Nitrogen-doped crystals that contain oxygen: selection by substitution energy

This section searches 16 nitrogen-doped crystals that contain oxygen for a crystal with a substitution energy of 5.30 eV, allowing a deviation of 0.10 eV. Calculations with MACE-MPA-0 in MACE are carried out for one candidate after another.

The table below lists the change in volume per atom of each candidate, taken from earlier calculations.

| candidate | crystal structure | defect | change in volume (%) |
|---|---|---|---|
| Zr3O | P6_322 | N-doped, cell of 24 atoms | 0.0 |
| LaHf2AgO6 | Pmn2_1 | N-doped, cell of 40 atoms | -0.1 |
| TiSiO4 | Cmmm | N-doped, cell of 24 atoms | 1.0 |
| AlInCdO4 | Imma | N-doped, cell of 28 atoms | 0.7 |
| HfTi3O8 | Cm | N-doped, cell of 36 atoms | -0.1 |
| TiIrO4 | Cmmm | N-doped, cell of 24 atoms | 0.4 |
| ZrSO | P2_13 | N-doped, cell of 24 atoms | -0.7 |
| AlGa3O6 | Cm | N-doped, cell of 30 atoms | 0.3 |
| BaSrNb2O6 | Fm-3m | N-doped, cell of 30 atoms | -0.1 |
| TiO2 | Pbcn | N-doped, cell of 24 atoms | 0.6 |
| SrNb2PbO6 | P4/mmm | N-doped, cell of 30 atoms | 0.1 |
| Li3PO4 | Pmn2_1 | N-doped, cell of 32 atoms | 1.6 |
| Sr2TiRuO6 | P4/mmm | N-doped, cell of 40 atoms | 0.1 |
| Sr2Cu3O5 | Cmmm | N-doped, cell of 40 atoms | 0.1 |
| HfGeO4 | I4_1/a | N-doped, cell of 24 atoms | 0.7 |
| AlGaO3 | Cm | N-doped, cell of 30 atoms | 0.7 |

The choice is guided by earlier results for nitrogen-doped crystals that contain oxygen, in which a larger change in volume per atom was mostly accompanied by a higher substitution energy.

1. For the first candidate, N-doped HfTi3O8, the calculated substitution energy is 4.28 eV.
2. Since the result is below the target, a crystal with a larger change in volume per atom is chosen next. This is N-doped TiIrO4, whose change in volume per atom is 0.4 %, and its result is 3.38 eV.
3. With N-doped TiIrO4, the result moves away from the target rather than toward it. The change in volume per atom is evidently not all that counts, and further candidates are needed. Since the result is below the target, a crystal with a larger change in volume per atom is chosen next. This is N-doped Li3PO4, whose change in volume per atom is 1.6 %, and its result is 5.32 eV.

This is close enough to the target of 5.30 eV, and the search among the crystals ends here.